**Reaching a target mean nearest-neighbour distance in Sn2SeS3 (single layer) by varying the strain along a shortest lattice vector under uniaxial stress**

Which strain along a shortest lattice vector under uniaxial stress gives Sn2SeS3 (single layer) a mean nearest-neighbour distance of 2.577 Å, within 0.002 Å? We find out by calculation with MACE-MPA-0 in MACE. Runs are available only at 0, +1.5, +3 and +6 %.

First run: at 0 %, the result is 2.610 Å.
The first run used an extreme setting. Its value is too high. Only settings on one side remain. The next run uses +3 %. It gives 2.598 Å.
The last step helped but fell short. Going on to +6 % gives 2.576 Å.
This meets the target within the tolerance. The search took three runs.

The runs above are summarized in the table below. They appear in the order in which they were made.

```
strain (%)  mean nearest-neighbour distance (Å)
0                                         2.610
3                                         2.598
6                                         2.576
```